Target: a transverse strain of -0.7 % for AuBiAsBr (R3m), within 0.1 %. Variable: strain along [1-100] under uniaxial stress. Method: PBE+D3(BJ) in VASP. Only the following settings are available: -1.6, -0.8, +0.8 and +1.6 %.

First run: -1.6 %, giving 0.7 %.

Because a crystal that is stretched in one direction usually shrinks across it and the current value is too high, the next setting to try is -0.8 %. This yields 0.3 %.

The step was in the right direction. It was too small. At +0.8 % the value is -0.3 %.

From the last two runs, a straight line puts the target at about +1.87 %. At +1.6 % the value is -0.7 %.

This lies within the tolerance. The search ends.